Reaching a chosen mean nearest-neighbour distance in Ta2Nb2AsP3 (C2) by adjusting strain along [010] under uniaxial stress

We want to find the strain along [010] under uniaxial stress at which Ta2Nb2AsP3 (C2) attains a mean nearest-neighbour distance of 2.5208 Å, to within 0.0008 Å. This is done with a series of calculations using PBEsol in GPAW. For this question we are restricted to runs at -3, -2, -1 and 0 %.

We begin at 0 %, where the calculation yields 2.5231 Å. The result up to this point is too high. It is known that stretching a crystal usually moves its atoms apart, so the setting has to be shifted accordingly, and with −1 % the calculation gives 2.5189 Å. Between the neighbouring settings −1 % and 0 % the result passes the target of 2.5208 Å, but neither of them lands within the tolerance. The search therefore stops here, with −1 % as the closest setting at 2.5189 Å. Drawing a straight line between the two results, one would expect to hit the target at about −0.5 %.